Among 10 crystals that contain zinc, I'm looking for one whose minimum direct gap comes to 3.0 eV, within 0.1 eV. Method: PBEsol in ABINIT, one candidate per run. Each candidate's mean atomic mass is already available. The list:

| candidate | structure | mean atomic mass (u) |
|---|---|---|
| Zn2GaInO5 | P6_3/mmc | 43.9 |
| MgZnSe2 | P-4m2 | 61.9 |
| TiZnO3 | C2/m | 32.2 |
| MgZn2S3 | R3m | 41.9 |
| MgZn2GaInO6 | Pm | 39.6 |
| BaZn2AsP | P3m1 | 74.8 |
| ZrZnO3 | R3c | 40.9 |
| ZnAlGaO4 | Imma | 32.3 |
| ZnSiBi2O6 | R3 | 60.7 |
| Zn2Al3InO8 | R-3m | 32.5 |

For crystals that contain zinc, previous results show the minimum direct gap is mostly smaller where the mean atomic mass is higher. We use this to pick the next candidate. The first run is for MgZnSe2: 1.7 eV. The result is below the target, so the next candidate should have a lower mean atomic mass. MgZn2S3 has 41.9 u and comes out at 2.3 eV. That's too low, so next is a crystal with a lower mean atomic mass: Zn2Al3InO8, at 32.5 u. It gives 3.0 eV. This result fits, so this crystal is the answer and the search ends.